## Finding the strain along [010] under uniaxial stress for a target volume per atom in AlSb (Cmcm)

At which strain along [010] under uniaxial stress does the volume per atom of AlSb (Cmcm) reach 23.09 Å³, within 0.04 Å³? We answer this with PBEsol calculations in the unnamed plane-wave code. The calculations can be run at -3, -1.5, 0, +1.5 and +3 % and at no other settings.

The first run, at 0 %, gives 22.92 Å³. Stretching a crystal usually gives it more volume. With the value so far too low, the search continues at +1.5 %, which yields 23.12 Å³. This meets the target of 23.09 Å³ within tolerance, and the search ends after two runs in total.